**Finding the strain along [0001] under uniaxial stress that sets the volume per atom of CuSn (NiAs type)**

Which strain along [0001] under uniaxial stress gives CuSn (NiAs type) a volume per atom of 18.39 Å³, within 0.01 Å³? Runs with PBEsol in the unnamed code are used to find it. Runs are available only at -0.5, 0, +0.5 and +1 %.

Starting at 0 %, the calculation gives 18.29 Å³. The last result was too low. The next setting was chosen on the side indicated by a known effect. That effect is that stretching a crystal usually gives it more volume. With +0.5 %, the value is 18.34 Å³. A straight line through the last two results meets the target near +1.00 %. The run at +1 % gives 18.39 Å³. No further runs are needed. The tolerance is met.